This search covers 12 crystals that contain nitrogen. We seek a minimum direct gap of 1.0 eV within 0.1 eV. Each candidate is calculated in turn with RPBE in SIESTA. The crystal structures were relaxed with PBE beforehand. Below, each candidate appears with its known mean atomic mass.

```
candidate   structure  mean atomic mass (u)
Ga2B2PN3           Cm                 29.26
Si3Ge3N8         R-3m                 29.59
ScAlN2           R-3m                 24.99
Sc2Al3BN6        P3m1                 22.14
Sc3In3B2N8       P3m1                 38.31
Al2B2PN3           Cm                 18.57
Hf3N4           I-43d                 84.50
SiGeN2O            Cm                 28.95
ScGaN2           R-3m                 35.67
Y3InN4           R-3m                 54.70
BN           wurtzite                 12.41
ScAl3Ga2N6       C2/m                 29.12
```

In earlier results for crystals that contain nitrogen, a smaller minimum direct gap mostly comes with a higher mean atomic mass. Candidates are chosen with this in mind.

For SiGeN2O, the first candidate, the minimum direct gap is 3.9 eV.

Since the value is too high, we try Y3InN4. Its mean atomic mass of 54.70 u is higher. The result is 1.5 eV.

This is too high, so a crystal with a higher mean atomic mass is next: Hf3N4, with 84.50 u. It gives 1.0 eV.

This is the crystal sought. In total, three runs were made.